### Among films that contain phosphorus, a crystal with the wanted electron affinity

This section searches 16 films that contain phosphorus for one whose electron affinity is 4.618 eV, within 0.050 eV. Each candidate is calculated in turn with PBE in SIESTA 5.4.2.

Values of the band gap for all candidates come from earlier calculations and are shown here.

```json
[
  {"candidate": "Al6As5P(10-10)", "crystal structure": "P31m", "film": "18.1 Å", "band gap (eV)": 1.565},
  {"candidate": "ZnSnSbP(110)", "crystal structure": "–", "film": "9 Å, P at the surface", "band gap (eV)": 0.279},
  {"candidate": "Al4GaP5(100)", "crystal structure": "I-4m2", "film": "3.9 Å", "band gap (eV)": 2.235},
  {"candidate": "Al2SbP(110)", "crystal structure": "–", "film": "8 Å, Sb at the surface", "band gap (eV)": 0.153},
  {"candidate": "Al4SbAsP2(010)", "crystal structure": "Cm", "film": "10.1 Å", "band gap (eV)": 0.688},
  {"candidate": "SrCaPBr(110)", "crystal structure": "P4/mmm", "film": "12.3 Å", "band gap (eV)": 0.683},
  {"candidate": "GaAlP2(11-20)", "crystal structure": "P3m1", "film": "3.9 Å", "band gap (eV)": 2.105},
  {"candidate": "GaP(110)", "crystal structure": "zinc blende", "film": "11.7 Å", "band gap (eV)": 1.177},
  {"candidate": "Ga2PN(11-20)", "crystal structure": "R3m", "film": "5.3 Å", "band gap (eV)": 0.682},
  {"candidate": "InBP2(11-20)", "crystal structure": "P3m1", "film": "7.2 Å", "band gap (eV)": 0.640},
  {"candidate": "GaInSbP(11-20)", "crystal structure": "P3m1", "film": "6.4 Å", "band gap (eV)": 0.355},
  {"candidate": "Al3GaSb2P2(11-20)", "crystal structure": "R3m", "film": "4.2 Å", "band gap (eV)": 1.777},
  {"candidate": "Al2B2PN3(010)", "crystal structure": "Cm", "film": "6.7 Å", "band gap (eV)": 1.582},
  {"candidate": "Ga4SbAs2P(010)", "crystal structure": "Cm", "film": "6.2 Å", "band gap (eV)": 0.331},
  {"candidate": "Al5As2P3(11-20)", "crystal structure": "R3m", "film": "5.9 Å", "band gap (eV)": 0.319},
  {"candidate": "ZnSiP2(11-20)", "crystal structure": "R3m", "film": "7.6 Å", "band gap (eV)": 0.607}
]
```

Since earlier results for films that contain phosphorus show that those with a larger band gap mostly have a smaller electron affinity, the band gap of each candidate offered a guide to where its electron affinity would lie.

Starting with Al4SbAsP2(010), the calculation gives 4.364 eV. The result lies below the target. The next candidate therefore has a smaller band gap: Ga4SbAs2P(010), at 0.331 eV, which gives 4.594 eV. This crystal is the one that was looked for, and the search ends after two runs.